**A search among films that contain cadmium for a given surface energy**

The target is a surface energy of 1.073 J/m², within 0.010 J/m². There are 9 films that contain cadmium to choose from. Each is calculated in turn with PBE+D3(BJ) in SIESTA 5.4.2.

For each candidate, earlier calculations provide the mean nearest-neighbour distance. These values are given in the table.

| candidate | crystal structure | film | mean nearest-neighbour distance (Å) |
|---|---|---|---|
| Cd2SeS(11-20) | P3m1 | 6.4 Å | 2.5512 |
| HgCdTe2(11-20) | R3m | 6.9 Å | 2.8102 |
| CdS(10-10) | wurtzite | 14.3 Å | 2.5140 |
| CdHgS2(11-20) | P3m1 | 8.4 Å | 2.5204 |
| CdSe(11-20) | wurtzite | 8.6 Å | 2.6352 |
| CdZnS2(11-20) | R3m | 6.0 Å | 2.3714 |
| ZnCdO2(11-20) | R3m | 6.7 Å | 1.9868 |
| ZnCdTe2(11-20) | R3m | 4.5 Å | 2.6669 |
| MgCdSeS(11-20) | P3m1 | 16.7 Å | 2.4929 |

Among films that contain cadmium, a larger mean nearest-neighbour distance mostly goes with a lower surface energy. This follows from earlier results and guides the search.

The search begins with CdS(10-10). Its surface energy is 0.537 J/m². Since the value is too low, we move to a smaller mean nearest-neighbour distance. The candidate is ZnCdO2(11-20) (1.9868 Å), which gives 1.074 J/m². This crystal meets the target. The search took two runs.